At which biaxial strain in the (001) plane does the band gap of InAlN2 (I-42d) reach 1.273 eV, within 0.010 eV? I answer this with PBEsol calculations in VASP. Runs are available at 0, +1.2, +2.4 and +3.6 % and at no other settings.

Starting at 0 %, I get 1.367 eV. My first run used the setting at one end of the range, and its result came out too high. That leaves only settings on one side, so I ran +2.4 % next, which gives 1.183 eV. A linear estimate from the two latest runs gives about +1.2 %. The closest setting I can use is +1.2 %. It gives 1.271 eV. This meets the target within the tolerance, which ends the search after three runs.